At which biaxial strain in the (0001) plane does the minimum direct gap of MoS2 (P6_3/mmc) come to 1.495 eV, within 0.020 eV? We determine this with LDA in FLEUR. The crystal structures come from an earlier relaxation with PBE+D3(BJ). The available settings are -1, 0, +1 and +2 %, and no others.

The search begins at 0 %, where the result is 1.699 eV. The result exceeds the target, but one run alone does not indicate the direction. A second run at +1 % gives 1.589 eV. The last two runs, joined by a straight line, point to about +1.9 %. At +2 %, the nearest available setting, the result is 1.487 eV. This lies within the tolerance of the target, so the search ends.